Tuning the lattice parameter a of Li2O (antifluorite) by share of O replaced by Te

Calculations with PBEsol in VASP 6.6.1 are used to find the share of O replaced by Te at which the lattice parameter a of Li2O (antifluorite) comes to 5.1310 Å, to within 0.0900 Å. Calculations are available only at 0, 25, 75 and 100 %.

A first calculation at 75 % yields 6.0143 Å. This is above the target. As a single run does not show which direction to take, a second run is made at 100 %. It gives 6.4464 Å. On a linear estimate from the last two points, the target would be met at about 24 %. A run at 25 %, the nearest setting available, gives 5.1588 Å. With 5.1588 Å at 25 %, the target is met. In total, three runs were needed.